# Finding the isotropic strain that gives Mg2Ge (antifluorite) its wanted width of the top valence band

At which isotropic strain does the width of the top valence band of Mg2Ge (antifluorite) reach 3.17 eV, within 0.02 eV? Calculations with r2SCAN in the unnamed plane-wave code answer this. The available runs use -5.76, -3.12, -1.25, -0.76 and 0 %, and nothing lies in between.

A first run at 0 % returns 2.76 eV. The search starts at the end of the available range, but the value there is too low. As a result, every remaining candidate lies on one side, and -1.25 % comes next. It yields 2.85 eV. A linear estimate from the last two runs puts the target near -5.69 %. We run the nearest available setting, -5.76 %, and obtain 3.18 eV. That is close enough to the target of 3.17 eV, and the search ends here.